The aim of this search is to identify, among 8 point defects in crystals that contain cadmium, one whose maximum gap near the Fermi level equals 1.321 eV to within 0.040 eV. Each candidate was calculated individually with CP2K 2026.2 at the PBE level. Earlier calculations provide the distance to the site's neighbours for every candidate. These values are collected in the following table.

| candidate | crystal structure | defect | mean distance to neighbours (Å) |
|---|---|---|---|
| AlInCdO4 | R3m | Ge-doped, cell of 28 atoms | 1.920 |
| Cd4SeS3 | Amm2 | As-doped, cell of 32 atoms | 2.632 |
| TiCdAsP | R3m | 12.5% O | 2.548 |
| CdZnS2 | P-4m2 | Al-doped, cell of 32 atoms | 2.315 |
| Cd3Te2Se | P31m | 8.33% As | 2.634 |
| CdF2 | fluorite | In-doped, cell of 24 atoms | 2.290 |
| ZnCdSeS | Pmm2 | N-doped, cell of 32 atoms | 2.092 |
| Cd2TeSe | P-4m2 | In-doped, cell of 32 atoms | 2.854 |

The choice of the next candidate draws on earlier results for point defects in crystals that contain cadmium, in which a larger distance to the site's neighbours was mostly accompanied by a smaller maximum gap near the Fermi level.

1. The first calculation, for In-doped CdF2, yields a maximum gap near the Fermi level of 2.523 eV.
2. Being above the target, this result points to a larger distance to the site's neighbours. In-doped Cd2TeSe, with 2.854 Å, was therefore calculated next and gives 0.212 eV.
3. The last two results, connected by a straight line, point to a distance to the site's neighbours of around 2.583 Å. Of those remaining, TiCdAsP with 12.5% O lies nearest at 2.548 Å and yields 0.572 eV.
4. Being below the target, this result points to a smaller distance to the site's neighbours. Al-doped CdZnS2, with 2.315 Å, was therefore calculated next and gives 1.347 eV.

This is the crystal sought, identified after four runs.